I was looking for one among 10 crystals of three elements with a minimum direct gap of 1.734 eV, to within 0.300 eV. Each candidate was calculated in turn in VASP using DD-r2SCANH. Before these runs, the structures had already been relaxed with PBEsol.

I already had the mean atomic mass for all candidates:

```
candidate                 mean atomic mass (u)
BaTiO3 (Amm2)                            46.64
ZnCd3Se4 (P-43m)                         89.81
ZnCd3S4 (P-43m)                          66.36
ScNbF8 (Amm2)                            28.98
KHS (Pmc2_1)                             24.06
Li3NbO4 (I-42m)                          22.22
KTaO3 (cubic perovskite)                 53.61
VCu3S4 (P-43m)                           46.23
Al2BAs3 (Imm2)                           48.26
SrTiO3 (Amm2)                            36.70
```

I relied on a trend seen in earlier results for crystals of three elements: a higher mean atomic mass mostly came with a smaller minimum direct gap.

The search began with VCu3S4, for which I got 2.458 eV.

That was too high, so I took a crystal with a higher mean atomic mass next: KTaO3, with a mean atomic mass of 53.61 u. It gave 4.672 eV.

The step to KTaO3 led away from the target, against expectation, so the mean atomic mass did not tell the whole story. The search continued. Since the value was too high, I went for ZnCd3S4, with a higher mean atomic mass of 66.36 u. It came out at 2.746 eV.

Too high, so I moved to a higher mean atomic mass and tried ZnCd3Se4, whose mean atomic mass is 89.81 u. The result was 1.853 eV.

The result was within the tolerance, so the search among the crystals ended here after four runs.